Adjusting strain along [001] under uniaxial stress to reach a specified mean nearest-neighbour distance in InTe (rock salt)

For InTe (rock salt), the strain along [001] under uniaxial stress is varied until the mean nearest-neighbour distance comes to 3.0516 Å, within 0.0060 Å. The calculations use PBE in GPAW 26.7.0. The available settings are -3, -2, -1 and 0 %, and runs at any other setting are not possible.

The search begins at 0 %, which gives 3.1321 Å. The result so far is too high, and stretching a crystal usually moves its atoms apart. This points to −2 %. Result: 3.0695 Å. A linear estimate from the last two runs puts the target near −2.6 %. The next run is at −3 %, the closest setting available, and gives 3.0381 Å. No setting meets the tolerance. −3 % and −2 % are neighbours and bracket the target of 3.0516 Å, but neither result is close enough. The closest is −3 %, with 3.0381 Å. Linear interpolation between the two reaches 3.0516 Å at about −2.6 %.